Which of 9 crystals that contain tantalum has a formation energy of -0.3134 eV/atom, within 0.0500 eV/atom? I calculated the formation energy with PBEsol in CP2K 2026.2, one candidate at a time.

Here is the mean nearest-neighbour distance of each candidate, as found in earlier calculations.

```
candidate,mean nearest-neighbour distance (Å)
Ti4TaNbRu6 (Amm2),2.6561
HfTaNi2 (P4/mmm),2.6308
YTaO4 (I4_1/a),1.9472
HfTaN2 (P-3m1),2.2325
TaVCN (P31m),2.1286
Ta3Sb2 (R-3m),2.8644
Ta3Ge5 (Pmmm),2.6351
TaN (rock salt),2.1803
TaRuCN (P3m1),2.0765
```

Among crystals that contain tantalum, earlier results suggest that a larger mean nearest-neighbour distance mostly goes with a higher formation energy. That gave me a way to choose.

I began with Ta3Ge5 and got -0.0204 eV/atom. That is too high, so next comes a crystal with a smaller mean nearest-neighbour distance: HfTaNi2, with 2.6308 Å. It gives -0.3256 eV/atom. With this, the search is over: this crystal is the one I was after.